We look for a crystal with an elastic constant C33 of 276 GPa, allowing 6 GPa, among 9 crystals that contain aluminium. One candidate at a time is calculated with SevenNet-0 in SevenNet.

The following table collects the volume per atom of the candidates from earlier calculations.

```
candidate   structure  volume per atom (Å³)
Al5Ag2           R-3m                  16.9
Al2GaInO6       P-6m2                  11.2
Zn2Al3InO8       R-3m                  10.6
AlGaCoRu         P4mm                  12.8
Al4Ni2RhRu       R-3m                  12.9
Mn3Al3Ir2       P-6m2                  15.5
ZrAlCuAg         P4mm                  16.7
LaScAl2O6       P-3m1                  12.0
Al2In4Sb5P       P3m1                  32.4
```

Earlier data on crystals that contain aluminium show a tendency that helps here. Those with a larger volume per atom mostly have a lower elastic constant C33, and the next candidate is chosen accordingly.

The search starts with ZrAlCuAg, which gives 130 GPa.

Since the result lies below the target, we turn to a crystal with a smaller volume per atom. This is Zn2Al3InO8, at 10.6 Å³, and it gives 322 GPa.

The last two points, on a straight line, reach the target at a volume per atom near 12.1 Å³. The nearest candidate still untried is LaScAl2O6 (12.0 Å³), which gives 273 GPa.

This is close enough to 276 GPa, so this crystal is the answer to the search.